This search concerns Hf4CN (Cmmm). We want its mean nearest-neighbour distance to come to 2.19 Å, within 0.01 Å, by choosing the thickness of a film with (100) faces. Each setting is calculated with SevenNet-l3i5 in SevenNet. Settings in between cannot be run. The allowed settings are 3.8, 7.5, 11.3 and 15 Å.

The first run is at 15 Å. It gives 2.23 Å. The first run was made at an extreme setting. Its result was too high. That leaves only the settings on one side. The next choice is 7.5 Å, which gives 2.20 Å. The tolerance is met. The search took two runs in total.